### Finding the biaxial strain in the (001) plane that gives SiGeN2O (Cm) the minimum direct gap we want

We now use GPAW 26.7.0 and HSE06@PBE to find out at what biaxial strain in the (001) plane the minimum direct gap of SiGeN2O (Cm) comes to 5.24 eV, allowing a tolerance of 0.02 eV. These calculations start from crystal structures that had been relaxed with another method, namely PBE. Each calculation has to use one of the settings listed here: -2.25, -1.5, -0.75 and 0 %.

At 0 %, the first run comes out at 4.93 eV. Our first run sat at one end of the range of settings, and the value it gave was too low. The only way forward is towards the other end, so we try -0.75 % next and obtain 5.03 eV. Using a linear estimate based on the last two runs, the target should lie at about -2.32 %. We try -2.25 %, the nearest available setting, which gives 5.24 eV. This is within the tolerance, so the search ends here.